For AlInAsP (R3m), the in-plane stress depends on the biaxial strain in the (0001) plane. The search seeks an in-plane stress of -1.207 GPa, within 0.300 GPa. The calculations use UPET with PET-OMAD-S+D3(BJ). Calculations are available only at -2, -1, +1 and +2 %.

At +2 %, the first result is 2.678 GPa.

The last result was too high. In general, more stretching needs more tensile stress. This led to -1 % as the next setting, with a result of -1.380 GPa.

The result lies within the tolerance. No further runs were needed.

Interpolating between the runs, exactly -1.207 GPa corresponds to about -0.87 %.